## Finding a target minimum direct gap among crystals of four elements

Question: which of 9 crystals of four elements has a minimum direct gap of 3.14 eV, within 0.10 eV? Minimum direct gap was calculated one candidate at a time with r2SCAN in VASP. The table lists the volume per atom for each candidate, from previous calculations.

| candidate | structure | volume per atom (Å³) |
|---|---|---|
| Sr3HfSn2O9 | Cmmm | 13.6 |
| SrLuCuS3 | Cmcm | 21.1 |
| Cd6Te4SeS | C222 | 32.4 |
| Li2ZnSnS4 | I-4 | 21.3 |
| BaSrHN | Cm | 21.3 |
| CsLiSO | P3m1 | 25.7 |
| MgAlNO | Pmc2_1 | 11.1 |
| YScGa2N4 | I-4 | 13.7 |
| Ga2In2AsP3 | Pm | 23.6 |

The choice is guided by earlier results for crystals of four elements, where a larger volume per atom mostly came with a smaller minimum direct gap.

I started with BaSrHN. Result: 2.17 eV. That is below target. Next is YScGa2N4, with a smaller volume per atom of 13.7 Å³. Result: 3.16 eV. That is close enough to 3.14 eV to be within the tolerance, so this crystal is the one sought.